This memo tracks a search over 14 crystals that contain copper. Target minimum optical phonon frequency: 20.83 cm⁻¹, within 4.00 cm⁻¹. Runs use PET-OMat-S in UPET 0.3.1, one crystal at a time. Earlier runs already give the bulk modulus for all candidates. See the table.

| candidate | structure | bulk modulus (GPa) |
|---|---|---|
| In3CuAu2Sn6 | P-3m1 | 30.77 |
| MgCu4SeS4 | R3m | 71.67 |
| Al2CuAg | R3m | 101.45 |
| AlCoCu | half-Heusler | 120.07 |
| CaV4CuO12 | P-1 | 34.95 |
| CoCu2 | CdI2 type | 156.64 |
| InCu6Bi | Pmm2 | 89.74 |
| NiCuRu2 | R-3m | 218.60 |
| MgCuO2 | Pmn2_1 | 121.77 |
| In3Ni2Cu | Cmmm | 92.47 |
| Ti2CuW | P4/mmm | 142.79 |
| Cu6HS2Cl | C2 | 81.71 |
| Ti2CoCu | Pm | 140.91 |
| CrCuSn2O6 | R3 | 147.08 |

Earlier results on crystals that contain copper are used here. In that group, the minimum optical phonon frequency is mostly higher where the bulk modulus is higher.

Start: MgCu4SeS4, with a minimum optical phonon frequency of 28.15 cm⁻¹. Too high, so we look for a lower bulk modulus. CaV4CuO12 has 34.95 GPa. It gives 39.18 cm⁻¹. CaV4CuO12 breaks the rule of thumb. Its result is further from the target, so the bulk modulus alone is not enough. The search continues. Because the last value is too high, In3CuAu2Sn6 is chosen next for its lower bulk modulus of 30.77 GPa, yielding 21.01 cm⁻¹. This is the crystal that was looked for. The search ends after three runs.